For AlN (wurtzite), the biaxial strain in the (11-20) plane that gives a density of 3.182 g/cm³, within 0.005 g/cm³, is sought with PBEsol calculations in VASP 6.6.1. Only the settings 0, +0.8, +1.6 and +2.4 % are available for runs.

Run one: +0.8 %, with 3.218 g/cm³.

Because stretching a crystal usually lowers its density, a value that is too high points to +1.6 %. That setting gives 3.181 g/cm³.

That meets the target of 3.182 g/cm³ within tolerance. The search stops here, after two runs.